# A screen of crystals that contain oxygen for a chosen minimum direct gap

The task: find, among 10 crystals that contain oxygen, one with a minimum direct gap of 2.760 eV, to within 0.100 eV. Each candidate is calculated separately with r2SCAN in the unnamed code.

Here is the formation energy for each candidate, taken from earlier calculations.

\begin{tabular}{lrr}
\hline
candidate & structure & formation energy (eV/atom) \\
\hline
Mg5ZnO6 & Amm2 & -2.6877 \\
LiSiBO4 & I-4 & -2.7734 \\
Mg3ZnO4 & Cmmm & -2.6137 \\
SrZrO3 & I4/mcm & -3.5871 \\
AlGaO3 & I4/mcm & -2.2103 \\
KLiTa2O6 & R32 & -2.8599 \\
MgZn2Cd3O6 & P3m1 & -1.5619 \\
SrBe3O4 & P-62c & -2.9911 \\
Bi2SeO6 & Ccce & -1.0904 \\
TeO3 & R-3c & -0.9322 \\
\hline
\end{tabular}

Among crystals that contain oxygen, earlier results link formation energy and minimum direct gap: those with a higher formation energy mostly have a smaller minimum direct gap. This helps us pick. For LiSiBO4, the first candidate, the minimum direct gap is 7.887 eV. The result is above the target. Next: a crystal with a higher formation energy, namely TeO3 (-0.9322 eV/atom). Result: 1.980 eV. A straight line through the last two results reaches the target at a formation energy near -1.1753 eV/atom. The closest candidate still left is Bi2SeO6 (-1.0904 eV/atom), which gives 2.769 eV. This crystal meets the target of 2.760 eV. The search ends after three runs.